This search covers 14 crystals of space group I4/mmm that contain carbon. It looks for a formation energy of -0.5305 eV/atom, within 0.0500 eV/atom. Each run is a MACE-MPA-0 calculation in MACE for a single candidate.

Earlier calculations give the mean nearest-neighbour distance for every candidate. The table lists them.

```
candidate  mean nearest-neighbour distance (Å)
Hf2TiCN2                                  2.20
ZrTa2C3                                   2.23
Hf2TaC3                                   2.26
LaC2                                      1.74
Hf2TiC2O                                  2.17
SrC2                                      1.76
HfCr2CN2                                  2.06
Zr5C2N3                                   2.29
Hf2WC3                                    2.24
PaC2                                      1.69
Zr2WC3                                    2.24
Zr2HfCN2                                  2.27
Ti5C2N3                                   2.11
Ti2WC3                                    2.16
```

Guide for the search: earlier results for crystals of space group I4/mmm that contain carbon. In these, the formation energy is mostly lower where the mean nearest-neighbour distance is larger.

1. The search starts with Hf2TaC3. The calculated formation energy is -0.9256 eV/atom.
2. The result falls short. The search moves to a smaller mean nearest-neighbour distance. The candidate is Ti5C2N3, at 2.11 Å. The result is -1.4373 eV/atom.
3. The step to Ti5C2N3 went the wrong way. The mean nearest-neighbour distance is therefore not the only factor. Since the value is too low, LaC2 follows. Its mean nearest-neighbour distance of 1.74 Å is smaller. The calculation gives -0.2649 eV/atom.
4. By a straight line through the last two points, the target needs a mean nearest-neighbour distance of about 1.82 Å. Of the remaining crystals, SrC2 is closest with 1.76 Å. It yields -0.0667 eV/atom.
5. The rule of thumb fails for SrC2. Its result lies further from the target. Other factors besides the mean nearest-neighbour distance matter. Since the value is too high, HfCr2CN2 follows. Its mean nearest-neighbour distance of 2.06 Å is larger. The calculation gives -0.5572 eV/atom.

This crystal matches the target of -0.5305 eV/atom. The search is complete after five runs.